Which of 13 films with (11-20) faces has a surface energy of 0.729 J/m², within 0.070 J/m²? The surface energy is calculated for one candidate at a time, with PET-MAD-S 1.6 in UPET.

The following table shows the mean nearest-neighbour distance for each candidate, taken from earlier calculations.

| candidate | crystal structure | film | mean nearest-neighbour distance (Å) |
|---|---|---|---|
| CaAlSi(11-20) | P-6m2 | 10.5 Å | 2.6900 |
| NbSiC2(11-20) | R3m | 4.8 Å | 1.8793 |
| Zn2SeS(11-20) | P3m1 | 5.8 Å | 2.3194 |
| LiAlS2(11-20) | P3m1 | 7.5 Å | 2.2163 |
| MgGeN2(11-20) | R3m | 6.4 Å | 1.8389 |
| Ga3SbAs2(11-20) | P3m1 | 10.4 Å | 2.4758 |
| InTlS2(11-20) | R-3m | 3.8 Å | 2.6406 |
| Zn3BeSeS3(11-20) | R3m | 3.8 Å | 2.1794 |
| TaC(11-20) | WC type | 9.1 Å | 2.1477 |
| Ca2N(11-20) | R-3m | 3.6 Å | 2.1876 |
| ZnHgSe2(11-20) | P3m1 | 6.2 Å | 2.4602 |
| In2AsP(11-20) | P3m1 | 4.2 Å | 2.5200 |
| AlGaPN(11-20) | P3m1 | 5.2 Å | 1.9774 |

Earlier results for films with (11-20) faces suggest a rule. A larger mean nearest-neighbour distance mostly comes with a lower surface energy. Candidates were chosen with this in mind.

The first calculation, for Zn3BeSeS3(11-20), gives 0.362 J/m². The result is below the target. So the next candidate has a smaller mean nearest-neighbour distance: AlGaPN(11-20), at 1.9774 Å. It gives 0.738 J/m². This is the crystal that was looked for. No further crystals were checked.